Calculations with PBE+D3(BJ) in VASP are used to find the pressure at which the band gap of LiInPCl (R3m) comes to 0.35 eV, within 0.03 eV. Runs are possible at 0, 2, 4 and 8 GPa, and not at any setting in between.

A first run is made at 0 GPa. It gives 1.01 eV. The first run used a setting at one end of the available range, and its result was too high. Only settings on one side of it remain, so the next run uses 4 GPa, which gives 0.54 eV. The value moved toward the target without reaching it. Going further, to 8 GPa, gives 0.37 eV. This is close enough to the target to fall within the tolerance, and the search finishes with three runs.